## Finding the strain along [110] under uniaxial stress that gives GaP (zinc blende) the desired transverse strain

Calculations with r2SCAN in VASP 6.6.1 were used to determine at which strain along [110] under uniaxial stress the transverse strain of GaP (zinc blende) comes to -0.42 %, within 0.04 %. Runs are available at -2, -1, +1 and +2 % and at no other settings, which means the setting in question can only be one of these.

Starting at +1 %, the calculation gives -0.22 %. It is known that a crystal that is stretched in one direction usually shrinks across it. With the current value too high, this pointed the search toward +2 %, and the run there gave -0.44 %. Since the value is within the tolerance, the search ends at this run, having used two runs in total. By interpolation between the runs, exactly -0.42 % would fall at about +1.91 %.